For La4Ni3O8 (I4/mmm), the pressure is varied until the calculated lattice parameter a equals 3.9031 Å within 0.0030 Å. All runs use PET-OMAD-S in UPET 0.3.1. Calculations are available only at the settings 0, 2, 4, 6 and 8 GPa.

Starting at 0 GPa, the calculation produces 3.9618 Å. At this stage the value was too high. It is known that pressure usually shortens the lattice parameters. The search therefore turned to 4 GPa, and the result was 3.9286 Å. From the last two runs, a linear estimate puts the target at roughly 7.1 GPa. At 8 GPa, the nearest setting available, the result is 3.9018 Å. That result is within the tolerance, and the search is complete after three runs.

The table below lists all runs described above, in the order in which they were carried out.

```
pressure (GPa),a (Å)
0,3.9618
4,3.9286
8,3.9018
```